We want the pressure at which Li5BrCl4 (Immm) has a band gap of 5.822 eV, to within 0.004 eV. The runs use PBEsol in VASP. The available settings are 0, 2.5, 5, 7.5 and 10 GPa. There are no runs at any other setting.

Starting point: 0 GPa, which gives 5.513 eV. We started at one end of the settings and landed too low. So the search continues on the only side left, with 2.5 GPa, giving 5.823 eV. Inside the tolerance. The search finishes after two runs. If we interpolate between runs, the value 5.822 eV falls at about 2.49 GPa.